A screen of crystals that contain zirconium for a chosen Fermi velocity

We search 11 crystals that contain zirconium for one with a Fermi velocity of 7.36 ×10⁵ m/s to within 0.20 ×10⁵ m/s, running rSCAN calculations in VASP one candidate at a time. We took structures that had already been relaxed with r2SCAN.

For every candidate, the mean atomic mass is already known and listed here.

```
candidate,mean atomic mass (u)
ZrTiN2 (P4/mmm),41.8
ZrNbNi2 (Pm),75.4
ZrMoCN (R3m),53.3
ZrNi (Cmcm),75.0
ZrTiN2 (R-3m),41.8
ZrNbIr2 (Amm2),142.1
ZrNbFe2 (Amm2),74.0
ZrMoSiGe (Pmmm),72.0
ZrPt (Cmcm),143.2
ZrNbPt2 (Amm2),143.6
ZrSi (Cmcm),59.7
```

Earlier results for crystals that contain zirconium show that those with a higher mean atomic mass mostly have a lower Fermi velocity. We use this to guide the choice. Our first calculation is for ZrNi, and it gives a Fermi velocity of 3.50 ×10⁵ m/s. We need to go up, so we try a lower mean atomic mass: ZrTiN2 (P4/mmm) at 41.8 u, which gives 7.23 ×10⁵ m/s. That lies close enough to 7.36 ×10⁵ m/s, so this is the crystal the search was meant to find.